The question is at which biaxial strain in the (001) plane the maximum zone-centre phonon frequency without LO shift of LaS (rock salt) reaches 268.59 cm⁻¹, within 2.00 cm⁻¹. Calculations with PBEsol in the unnamed code answer it. Calculations can be performed at -2.4, -1.6, -0.8 and 0 % and at no other setting.

The first setting is -2.4 %. It yields 303.13 cm⁻¹. Run 1 used the outermost setting. The value was above the target. Settings past this end do not exist. The search therefore continues inward with -1.6 %. This run gives 291.00 cm⁻¹. The last two results define a straight line. It meets the target near -0.12 %. The next run is at 0 %, the nearest available setting, and gives 267.89 cm⁻¹. This lies within the tolerance. The search ends after three runs.